**Finding the pressure that gives Ge3Te2Se (C2/m) the wanted mean nearest-neighbour distance**

To find the pressure that brings the mean nearest-neighbour distance of Ge3Te2Se (C2/m) to 2.8499 Å, within a tolerance of 0.0030 Å, a sequence of r2SCAN calculations was run with VASP. In practice this question can only be addressed at 0, 1, 2, 3 and 4 GPa, since these are the only settings at which runs are possible.

Starting at 0 GPa, one obtains 2.8837 Å. The result so far was too high, and since pressure usually brings the atoms closer together, the next run used 1 GPa, which gave 2.8665 Å. A straight line through the last two runs reaches the target at about 2.0 GPa, and the nearest available setting, 2 GPa, gives 2.8517 Å. As this result falls within the tolerance around the target of 2.8499 Å, the search stopped at this point.